At what biaxial strain in the (0001) plane does GeTe (R3m) get a mean nearest-neighbour distance of 2.800 Å, within 0.002 Å? Calculations with r2SCAN in GPAW answer that. Settings other than -1.6, -0.8, 0, +0.8 and +1.6 % could not be run, so only those values are covered.

The first run, at +1.6 %, gives 2.834 Å. Here the physics helps: stretching a crystal usually moves its atoms apart. With the current value too high, the search moves to +0.8 %, giving 2.823 Å.

The last two results, joined by a straight line, hit the target at roughly -0.87 %. So next is -0.8 %, giving 2.800 Å. That is within tolerance of the target, so the search stops here.